Goal: find the biaxial strain in the (001) plane at which HfRh3 (Cu3Au type) has a density of 14.174 g/cm³ within 0.020 g/cm³, using PBEsol calculations in the unnamed plane-wave code. Runs are possible only at -3.6, -2.4, -1.2 and 0 %.

Starting at 0 % yields 13.697 g/cm³. It is known that stretching a crystal usually lowers its density. With the current value too low, that points to -2.4 %, and the run there gives 14.022 g/cm³. A straight line through the last two runs reaches the target at about -3.5 %. The nearest available setting, -3.6 %, gives 14.187 g/cm³. This falls within the tolerance, so the search for 14.174 g/cm³ ends with three runs.